# Pressure as a control parameter for the density of AlGaIn2S6 (P-6m2)

For AlGaIn2S6 (P-6m2), the pressure is varied until the density comes within 0.009 g/cm³ of 4.188 g/cm³, with each setting calculated in SIESTA at the PBEsol level. No setting other than 0, 1, 2 and 4 GPa can be used in a run.

At 0 GPa, a value of 4.087 g/cm³ is obtained in the first run. Because pressure raises the density and the current value is too low, 2 GPa is chosen for the next run. It yields 4.183 g/cm³. With this result inside the tolerance, the search is complete after two runs.